Screening crystals that contain indium by band gap

Here the search runs over 14 crystals that contain indium. The aim is a band gap of 1.280 eV, within 0.070 eV, and each candidate is calculated separately with RPBE in GPAW. The geometry of each crystal comes from an earlier relaxation with PBE, which is a different method from the one used here. What we know in advance is the mean atomic mass of each candidate, shown in the table below.

| candidate | mean atomic mass (u) |
|---|---|
| GaInO3 (R3c) | 46.5 |
| LiInS2 (R3m) | 46.5 |
| InAgSn2 (C2/m) | 115.0 |
| GaInAs2 (P-4m2) | 83.6 |
| GaIn3O6 (R3) | 51.0 |
| Ga4In2Sb3As2P (Pm) | 87.9 |
| GaInP2 (P3m1) | 61.6 |
| AlIn3As4 (P-43m) | 83.9 |
| Ga2In2AsN3 (Pm) | 60.8 |
| YScGaInN4 (Pmm2) | 46.8 |
| YIn3N4 (Cmmm) | 61.2 |
| GaInN2 (R-3m) | 53.1 |
| AlGa2InO6 (Cm) | 37.7 |
| In2SbAs (P-4m2) | 106.6 |

Among crystals that contain indium, a higher mean atomic mass has mostly gone together with a smaller band gap in earlier results, and the search makes use of this. Starting with Ga4In2Sb3As2P, we find a band gap of 0.000 eV. This is too low, so the next candidate should have a lower mean atomic mass: GaInO3, with a mean atomic mass of 46.5 u. It gives 1.596 eV. A straight line through the last two points meets the target at a mean atomic mass of about 54.7 u. The nearest candidate left, GaInN2 with 53.1 u, gives 0.495 eV. A straight line through the last two results puts the target at a mean atomic mass of about 48.4 u. Of the remaining candidates, YScGaInN4 comes nearest, at 46.8 u, and it gives 1.634 eV. Joining the last two results by a straight line, we expect the target at a mean atomic mass of about 48.8 u. Among those left, GaIn3O6 (51.0 u) is nearest and gives 1.238 eV. This crystal satisfies the search, which ends here after five runs.